Finding the pressure at which NbRu (P4/mmm) reaches a target Fermi velocity

Goal: find the pressure that gives NbRu (P4/mmm) a Fermi velocity of 4.73 ×10⁵ m/s, to within 0.01 ×10⁵ m/s. Method: PBE in Elk. The atomic positions and cells were first relaxed with PBEsol. Runs are possible only at 0, 3, 6 and 12 GPa.

The first run is at 0 GPa. It gives 4.67 ×10⁵ m/s.

As the first run was made at an end of the range and fell short, there is just one direction left to explore. Trying 6 GPa gives 4.78 ×10⁵ m/s.

The last two runs define a straight line. It meets the target at roughly 3.3 GPa. At 3 GPa, the nearest setting, we get 4.73 ×10⁵ m/s.

The target of 4.73 ×10⁵ m/s is met at 3 GPa, with 4.73 ×10⁵ m/s.